The aim is to establish, by PBE+D3(BJ) calculations in VASP, the biaxial strain in the (001) plane at which the density of Ge2CO2 (I-4m2) equals 5.258 g/cm³ to within 0.005 g/cm³. Calculations can only be run at the following settings: -3, -2, -1 and 0 %.

At 0 % the result is 5.168 g/cm³. The result stands too low, and stretching a crystal usually lowers its density. On that basis −2 % is chosen next and gives 5.229 g/cm³. On a linear estimate the target lies at roughly −3.0 %, so the next run was at −3 %. It gives 5.261 g/cm³. That is close enough to the target, and the search stops at this point.